## Finding the share of In replaced by B that gives InP (zinc blende) a chosen lattice parameter a

In this part I wanted to find out at which share of In replaced by B the lattice parameter a of InP (zinc blende) reaches 5.563 Å, within 0.070 Å. To answer this I ran calculations with PBEsol in VASP 6.6.1. Only 0, 25, 75 and 100 % could be used as settings in my runs.

I started at 100 % and got 4.521 Å. The starting setting was already at the limit of the range, and the value was too low, so only one direction was left to search. The run with 75 % gave 4.889 Å. Using the last two runs for a linear estimate, I expected the target at roughly 29 %. At 25 %, the closest setting I had, the result was 5.533 Å. Since this lies within the tolerance, I took it as the final result and stopped.

I have collected every run in the following table, keeping the order in which they were done.

```
share replaced (%)  a (Å)
100                 4.521
75                  4.889
25                  5.533
```